### Tuning the density of Al2AsP (R3m) through the share of Al replaced by Ga

To find the share of Al replaced by Ga at which Al2AsP (R3m) has a density of 3.031 g/cm³, within 0.090 g/cm³, a series of PBEsol calculations was run in VASP. Runs can be performed at 0, 16.7, 66.7, 83.3 and 100 %, and at no settings in between.

The search begins at 100 %, with a result of 4.774 g/cm³. The opening run sat at one end of the available settings, and the value it produced was too high. The remaining candidates all lie on one side, so 66.7 % comes next. Its result is 4.196 g/cm³. The last step brought the value closer but not far enough, so 16.7 % is tried next, with a result of 3.345 g/cm³. The direction was correct, but the step fell short. Continuing to 0 % gives 3.064 g/cm³. The result lies within the tolerance, and the search is complete after four runs.